We require the pressure that brings the band gap of ScGaIn2N4 (P3m1) to 0.862 eV (tolerance 0.010 eV). Runs were made with PySCF 2.15.1 at the PBEsol level. Relaxed structures from PBE served as the starting point for these calculations. Calculations can only be run at the following settings: 0, 2.5, 5, 7.5 and 10 GPa.

Starting at 0 GPa, the value obtained is 0.744 eV. Because the first setting was at the edge of the range and its value was too low, the remaining settings all lie in one direction. 2.5 GPa follows and returns 0.803 eV. A straight line through the last two runs suggests 5.0 GPa. The nearest setting that can be used is 5 GPa, giving 0.858 eV. The result is within tolerance of the target of 0.862 eV, and the search closes here.